# Locating the biaxial strain in the (0001) plane at which AlAg (WC type) reaches the wanted in-plane stress

This search fixes the biaxial strain in the (0001) plane for which AlAg (WC type) reaches an in-plane stress of -0.969 GPa, give or take 0.200 GPa. Calculations: SevenNet-0, SevenNet. We can run the calculations only at -2, -1, +1 and +2 %.

We start at -2 % and get -2.008 GPa. So far the value is too low, and more stretching needs more tensile stress. This points to +1 % as the next setting. It gives 0.908 GPa. Drawing a straight line through the last two points puts the target near -0.9 %. At -1 %, the nearest option, we obtain -0.964 GPa. The value is close enough to -0.969 GPa, so the search closes after three runs.